**Which value of the pressure brings TiO2 (Pnma) to the wanted density**

The question was what pressure brings the density of TiO2 (Pnma) to 4.2 g/cm³, give or take 0.1 g/cm³. I searched for the answer with PBEsol in the unnamed code. The settings available to me are 0, 5, 10 and 20 GPa, and nothing in between.

My first run, at 0 GPa, gave 3.9 g/cm³. The value so far was too low. Since pressure raises the density, I knew which side to go to, and the next run at 5 GPa gave 4.2 g/cm³. That falls within the tolerance, so I did not need further runs. It took two runs in all.